## Crystals of space group Fm-3m that contain oxygen: locating a target minimum direct gap

Which of 10 crystals of space group Fm-3m that contain oxygen has a minimum direct gap of 1.12 eV, within 0.09 eV? Candidates are calculated one after another with PBEsol in GPAW 26.7.0.

Known values of the volume per atom from earlier calculations are collected for all candidates here.

| candidate | volume per atom (Å³) |
|---|---|
| Mg2ZrTiO6 | 12.2 |
| BaSrZr2O6 | 14.3 |
| Ba2TaAsO6 | 14.1 |
| KYSn2O6 | 13.0 |
| Na6Se2ClO8F | 15.5 |
| Ba2CaMoO6 | 14.6 |
| BaTi2SnO6 | 12.3 |
| Na6Te2ClO8F | 17.2 |
| Ba2HfTiO6 | 13.5 |
| Na6S2ClO8F | 14.2 |

The choice is guided by earlier results for crystals of space group Fm-3m that contain oxygen: those with a larger volume per atom mostly have a larger minimum direct gap.

BaTi2SnO6 comes first. Its minimum direct gap is 1.58 eV. With the result too high, Mg2ZrTiO6 is chosen for its smaller volume per atom of 12.2 Å³. It returns 1.18 eV. This is the crystal the search was looking for, found after two runs.